Among 13 sheets that contain selenium, we look for one with an ionisation energy of 6.68 eV within 0.04 eV. PBE0@PBE calculations in GPAW handle one candidate after the other. Before these calculations, we relax all crystal structures with PBEsol. Earlier calculations give the band gap of each candidate, listed below.

```
candidate  band gap (eV)
HfPtSe4             1.29
NbSeSI2             2.92
BiSbTeSe2           1.95
NbSeSCl2            3.04
PtSnSe3S            2.16
PtSnSeS3            2.45
Sb2Te2Se            1.48
PtSnSe2S2           2.16
Al6Se5S             3.44
TaSeSI2             2.85
NbSeSBr2            3.06
Sb2Se3              1.86
Ga7InSe8            3.52
```

For sheets that contain selenium, earlier results link a larger band gap to a higher ionisation energy in most cases, and the choice of the next candidate follows this trend.

The search begins with PtSnSe3S, which gives 6.31 eV. Too low, so we choose TaSeSI2, whose band gap is larger at 2.85 eV. Its result is 5.70 eV. With TaSeSI2, the value moves away from the target, which shows that the band gap is not the only factor at work. Since the value is too low, we move to a larger band gap and calculate Ga7InSe8 (3.52 eV), which yields 6.71 eV. With this result inside the tolerance, the search is complete.